Finding the strain along [1-100] under uniaxial stress that gives Co3Si (P6_3/mmc) a chosen Sommerfeld coefficient

Here we search for the strain along [1-100] under uniaxial stress that gives Co3Si (P6_3/mmc) a Sommerfeld coefficient of 4.940 mJ/(K²·mol of atoms), to within 0.020 mJ/(K²·mol of atoms). The calculations are done with PBEsol+DMFT, using w2dynamics 1.1.5 on the bands of Quantum ESPRESSO 7.5. Before these calculations, the crystal structures had been relaxed with r2SCAN. The calculations assume a paramagnet at 600 K. We cannot choose any setting we like here. The only ones we can run are -3, 0, +1.5 and +3 %.

We begin at 0 %. This first run gives 4.777 mJ/(K²·mol of atoms).

The value is below the target. With only one result, we do not yet know which direction raises it, so we try −3 % next and get 4.731 mJ/(K²·mol of atoms).

The value got worse, which means we went in the wrong direction. We next run at +1.5 %, on the opposite side, and get 4.950 mJ/(K²·mol of atoms).

We have reached 4.940 mJ/(K²·mol of atoms) within the tolerance, and the search ends here.